## Crystals of space group Cmmm: identification of a crystal with a specified density of states near the Fermi level

Target: a density of states near the Fermi level of 1.255 states/eV per atom within 0.040 states/eV per atom, among 9 crystals of space group Cmmm. Each candidate was calculated individually with revPBE using SIESTA 5.4.2.

For each candidate, the volume per atom is available from earlier calculations and is given in the following table.

```
candidate  volume per atom (Å³)
TiWO4                    11.206
TiW                      16.428
TaWO4                    11.754
NbWO4                    11.777
TaNb                     18.496
VWO4                     11.008
TaVO4                    11.431
TiMo                     16.289
TaNbO4                   12.127
```

Within crystals of space group Cmmm, earlier results link a larger volume per atom to a higher density of states near the Fermi level in most cases. The candidates were chosen on this basis. The search starts with TaVO4, which gives 0.519 states/eV per atom. To raise the result, a candidate with a larger volume per atom was selected: TiMo, with 16.289 Å³. It gives 1.260 states/eV per atom. With this result within the tolerance, the search is complete. It required two runs.